Calculations with AM05 in SIESTA are used to determine the pressure at which the volume per atom of NiPt (P4/mmm) comes to 12.339 Å³, within a tolerance of 0.030 Å³. The calculations, however, can only be carried out at 0, 4, 8 and 16 GPa, and at no other settings.

The first run, at 0 GPa, gives 12.716 Å³. The result up to this point is too high. It is known that pressure lowers the volume per atom, so the setting has to be shifted accordingly, and with 8 GPa the calculation gives 12.335 Å³. The result is close enough to the target value of 12.339 Å³ to fall within the tolerance, and the search is complete after two runs.